## Effect of biaxial strain in the (001) plane on the density of Ni4Si3Ge (Pm)

Goal: find the biaxial strain in the (001) plane at which Ni4Si3Ge (Pm) has a density of 6.69 g/cm³, within 0.01 g/cm³. We use MACE-MPA-0 calculations in MACE 0.3.16. The data set covers -3, -2, -1 and 0 % and no other settings.

We start at 0 %. This gives 6.52 g/cm³. So far the result is too low. We know that stretching a crystal usually lowers its density. This points to -2 %, which gives 6.64 g/cm³. Drawing a straight line through the last two results puts the target near -2.8 %. The closest setting we can use is -3 %. The result is 6.69 g/cm³. This is close enough to 6.69 g/cm³. The search is complete.

Below is the full list of runs, in the order they were made.

```
strain (%)	density (g/cm³)
0	6.52
-2	6.64
-3	6.69
```